Which pressure gives HfSnO4 (I4_1/a) the wanted mean nearest-neighbour distance

This entry searches for the pressure at which HfSnO4 (I4_1/a) has a mean nearest-neighbour distance of 1.9936 Å, within 0.0010 Å. All runs use PBEsol in GPAW. Runs are available only at 0, 4, 8 and 12 GPa.

At 0 GPa, the first run gives 2.0085 Å.

The value is too high, and pressure usually brings the atoms closer together. So 8 GPa comes next. It gives 1.9961 Å.

The value moved the right way, not far enough. Going on to 12 GPa gives 1.9908 Å.

Neither 8 GPa nor 12 GPa gives a result within the tolerance, though 1.9936 Å lies between the two. The best available is 8 GPa, which gives 1.9961 Å. Interpolating linearly gives about 9.9 GPa for the target.